### Which of the crystals that contain potassium reaches the wanted Young's modulus?

Which of 11 crystals that contain potassium has a Young's modulus of 25.50 GPa, within 2.00 GPa? We calculate the Young's modulus one candidate at a time with PBE in Quantum ESPRESSO.

The table shows the formation energy of every candidate, taken from earlier calculations.

```
candidate	formation energy (eV/atom)
KTlCl2 (P-3m1)	-1.5024
CsKGaAgF6 (F-43m)	-2.4175
RbKCa2F6 (Fm-3m)	-3.4486
CsK3Br4 (Im-3m)	-1.7688
KNaH2S2 (Pm)	-0.7143
KAgSnF6 (F-43m)	-2.2642
KNbO3 (R3m)	-2.5366
KNa3Te2 (P-4m2)	-0.9286
K2CaIN (P4/mmm)	-0.5497
RbKCd2F6 (Fm-3m)	-2.4252
KTlI2 (P-3m1)	-1.1721
```

Among crystals that contain potassium, a higher formation energy mostly goes with a lower Young's modulus, according to earlier results. The search uses this to pick candidates. For KTlI2, the first candidate, we get 14.12 GPa. The last value lies below the target, so the next candidate needs a lower formation energy. We choose CsK3Br4 (-1.7688 eV/atom), which gives 18.06 GPa. To bring the value up, we take KAgSnF6, a crystal with a lower formation energy of -2.2642 eV/atom. The result is 21.75 GPa. The linear estimate through the last two points is a formation energy of -2.7677 eV/atom. The nearest candidate still open is KNbO3, with -2.5366 eV/atom. The result is 83.42 GPa. By linear estimate from the last two results, the target lies near a formation energy of -2.2808 eV/atom. The closest remaining candidate, CsKGaAgF6 at -2.4175 eV/atom, gives 25.42 GPa. This is the crystal in question, and the search ends after five runs.